Goal: find the biaxial strain in the (0001) plane that brings the strain normal to the plane of In2Se2S (P-3m1) to 1.00 %, give or take 0.10 %. Method: PBE+D3(BJ), code: VASP. Calculations can be done at -2, -1, +1 and +2 %, and at no other setting.

A first calculation at +1 % yields −0.95 %.

The value so far is too low. Since a crystal that is stretched in a plane usually gets thinner across it, the next setting to try is −2 %, which gives 1.21 %.

Since the results at −2 % and +1 % bracket the target, we pick −1 %, which lies between them, and get 0.63 %.

We stop here with no setting that works. The results for −2 % and −1 % lie on either side of 1.00 %, and these two settings are next to each other, so there is nothing in between to try. Neither is within the tolerance. The closest is −2 %, giving 1.21 %, and a straight line between the two results crosses the target at about −1.6 %.